Calculations with r2SCAN in VASP were used to determine at which thickness of a film with (001) faces the mean nearest-neighbour distance of MgS (rock salt) comes to 2.551 Å, within 0.001 Å. Runs are available at 7.8, 10.4, 12.9 and 15.5 Å and at no other settings, which means the setting in question can only be one of these.

The search begins at 7.8 Å, where the result is 2.548 Å.

With the first run placed at an extreme setting and its result too low, the remaining choices all lay on one side of it. The search therefore continued with 12.9 Å, and the result there was 2.558 Å.

Since the results at 7.8 Å and 12.9 Å bracket the target, 10.4 Å, which lies between them, is tried next. It gives 2.551 Å.

The result is within the tolerance of the target, which concludes the search.

For reference, the runs discussed so far are listed below in chronological order.

| thickness (Å) | mean nearest-neighbour distance (Å) |
|---|---|
| 7.8 | 2.548 |
| 12.9 | 2.558 |
| 10.4 | 2.551 |